Out of 12 crystals that contain indium, we want the one with a volume per atom of 20.6 Å³, within 0.9 Å³. Calculations use r2SCAN in VASP and treat one candidate at a time. For each candidate we already have the mean atomic mass, which is shown here.

| candidate | structure | mean atomic mass (u) |
|---|---|---|
| In5CuAgSn | P4mm | 108 |
| InCu2Au2Sb | I4mm | 126 |
| Ga2In3AsN4 | Imm2 | 61 |
| In2CdSnAs3P | P1 | 90 |
| AlGaIn2S5O | Cm | 50 |
| GdIn | CsCl type | 136 |
| Sc2GaInS6 | P-6m2 | 47 |
| AgInTe2 | P3m1 | 119 |
| YZn2InSi2N6 | P1 | 40 |
| AlIn5WO12 | P1 | 51 |
| In3Cu | P3m1 | 102 |
| InI | P6_3/mmc | 121 |

Among crystals that contain indium, a higher mean atomic mass has so far mostly gone with a larger volume per atom. This guides the choice of the next candidate.

The first candidate is AgInTe2, and its volume per atom comes out as 34.4 Å³.

That is too high, so the next candidate has a lower mean atomic mass: Ga2In3AsN4, with 61 u. It gives 15.8 Å³.

As the value falls short of the target, the next candidate is chosen with a higher mean atomic mass. This is In2CdSnAs3P (90 u), which yields 27.7 Å³.

The search ends here without a match. From the results so far and the rule we used to guide the search, the crystal we want should have a mean atomic mass between 61 u and 90 u, but none of the untried candidates falls in that range. The closest result was that of Ga2In3AsN4, at 15.8 Å³.